Solving for the pressure at which CaCdHg6S8 (P-42m) reaches a target volume per atom

The target is a volume per atom of 25.6 Å³ for CaCdHg6S8 (P-42m), within 0.2 Å³. The setting to vary is the pressure. Each run uses SevenNet-0 in SevenNet 0.13.0. The available settings are 0, 2, 4 and 8 GPa. No others can be used.

A run at 0 GPa comes first. It returns 27.6 Å³. The value so far is too high. We know that pressure lowers the volume per atom. The next setting is therefore 4 GPa. It gives 25.6 Å³. This matches the target of 25.6 Å³ within the tolerance. The search ends after two runs.